Which of 8 crystals that contain tungsten has a density of states near the Fermi level of 0.55 states/eV per atom, within 0.01 states/eV per atom? The density of states near the Fermi level is calculated with PBE in VASP, one candidate at a time. The structures used here had been relaxed with PBEsol in a previous step. Each candidate's mean atomic mass is known beforehand and is given here.

```
candidate,structure,mean atomic mass (u)
NbW,Cmmm,138.37
NbAlWC,P-3m1,78.93
WMo2,CdI2 type,125.25
IrWGe2,Heusler,130.33
W6Mo,Fmmm,171.28
ZrWN,P4/nmm,96.36
ZnWO3,R-3c,59.44
ZrHf2WN4,Cmmm,86.01
```

Since earlier results for crystals that contain tungsten mostly pair a higher mean atomic mass with a higher density of states near the Fermi level, the candidates are chosen accordingly.

1. Starting with NbW, the result is 0.59 states/eV per atom.
2. The result exceeds the target. The next candidate therefore has a lower mean atomic mass: IrWGe2 (130.33 u), which gives 0.57 states/eV per atom.
3. Joining the last two results by a straight line gives about 122.29 u as the mean atomic mass for the target. WMo2, with 125.25 u, is nearest among those left and gives 0.55 states/eV per atom.

This crystal satisfies the tolerance and is the one looked for, and the search concludes after three runs.